Determination of the share of Pb replaced by Cd that gives PbS (rock salt) the required volume per atom

The share of Pb replaced by Cd is varied until the volume per atom of PbS (rock salt) equals 19.6 Å³ to within 0.3 Å³. Each run is a calculation with PBEsol in the unnamed code. Runs can be carried out at 0, 16.7, 50, 83.3 and 100 % only.

A first calculation is carried out at 50 %. It gives 22.7 Å³. The result lies above the target. To establish which way the value moves, a further run is made at 0 %. It yields 25.7 Å³. The change moved away from the target. The search therefore turns to the opposite side, at 83.3 %, which gives 20.6 Å³. From the last two points, a linear estimate puts the target at roughly 100 %. Using 100 %, the nearest available setting, the calculation gives 19.7 Å³. This is sufficiently close to 19.6 Å³, and the search concludes at this point.